Search over pressure for a prescribed density of Al3Ni2 (P-3m1)

This search determines the pressure that brings the density of Al3Ni2 (P-3m1) to 4.810 g/cm³, within 0.010 g/cm³. Calculations use PBE and are performed in VASP 6.6.1. Runs are available only at the following settings: 0, 2, 4 and 6 GPa.

At 0 GPa, the calculated value is 4.744 g/cm³.

Because pressure raises the density, and the value obtained so far is too low, the search moves to 2 GPa. This run gives 4.814 g/cm³. The result agrees with the target of 4.810 g/cm³ within the tolerance. The search is complete after two runs.